Log: density of Na2SeO (P-6m2) as a function of pressure

I am searching for the pressure that brings the density of Na2SeO (P-6m2) to 3.54 g/cm³, within 0.06 g/cm³. Each run is a PBE calculation in GPAW. My runs have to be done at one of 0, 2.5, 5 and 10 GPa.

Run 1 at 0 GPa: 2.96 g/cm³. So far the result is too low. I know that pressure raises the density, so the next setting to try was 2.5 GPa. It gave 3.21 g/cm³. The linear estimate from the last two runs is about 5.8 GPa. I used 5 GPa, the closest setting, and got 3.40 g/cm³. Still short of the target after a step the right way. I tried 10 GPa, further on: 3.72 g/cm³. Neither 5 GPa nor 10 GPa gets within tolerance of the target, although 3.54 g/cm³ lies between their results and they are adjacent settings. I note 5 GPa as the closest, with 3.40 g/cm³. A straight line through both results crosses 3.54 g/cm³ at about 7.2 GPa.